So, for GaSb (zinc blende), we're looking for the strain along [111] under uniaxial stress where the band gap comes out at 0.206 eV, within 0.009 eV. Each run is an r2SCAN calculation in VASP. Here the choice is fixed in advance: a run is possible at 0, +0.75, +1.5 and +2.25 % and at no other setting.

Starting with 0 %, the result is 0.390 eV. Look at where we started: an end of the range, and the value was already too high. Only one direction is left, so we go to +0.75 %, which gives 0.329 eV.

If the change were linear, the target would be at about +2.26 %. Nearest to that is +2.25 %, and the run there gives 0.206 eV. Here the result is inside the tolerance, and the search is done after three runs.

Here are all the runs from above, listed in the order they were done.

```
strain (%)  band gap (eV)
0                   0.390
0.75                0.329
2.25                0.206
```